### Matching a target maximum zone-centre phonon frequency without LO shift within a set of crystals that contain gallium

The task is to identify, among 13 crystals that contain gallium, a crystal whose maximum zone-centre phonon frequency without LO shift equals 355 cm⁻¹ within 20 cm⁻¹. Calculations are performed with PET-OMat-S in UPET 0.3.1 for one candidate at a time. Values of the volume per atom from earlier calculations are available for all candidates and are listed below.

```
candidate           volume per atom (Å³)
GaIn3N4 (Cm)                       14.95
Sc3Al2GaN6 (P3m1)                  12.79
Ga2InCuTe4 (I-42m)                 33.14
Ga2In3AsN4 (Imm2)                  16.36
Sc3AlGa2N6 (Cm)                    12.65
GaInP2 (P-4m2)                     23.56
Ga2In3Pt3 (Pmm2)                   20.49
Ga2CuPt (P4/mmm)                   14.75
VGaSnC (P3m1)                      17.29
GaIn3BN5 (R3m)                     13.22
Al2Ga3P4N (R3m)                    18.95
Ga2In2SbAs3 (Pm)                   28.20
YGaN2 (Pmc2_1)                     14.76
```

Among crystals that contain gallium, a larger volume per atom has in earlier results mostly gone together with a lower maximum zone-centre phonon frequency without LO shift. The search uses this to decide which candidate to try.

1. For Ga2In3Pt3, with which the search opens, the result is 232 cm⁻¹.
2. To raise the value toward the target, a crystal with a smaller volume per atom is chosen next: VGaSnC, at 17.29 Å³, which gives 750 cm⁻¹.
3. From the last two results on a straight line, the target lies at about 19.73 Å³ in volume per atom. The run on Al2Ga3P4N (18.95 Å³) gives 675 cm⁻¹.

The search ends here without a match. Judging from the results so far and the rule that guided the selection, the sought crystal should have a volume per atom between 18.95 Å³ and 20.49 Å³, yet none of the untried candidates falls within that interval. The closest result was that of Ga2In3Pt3, with 232 cm⁻¹.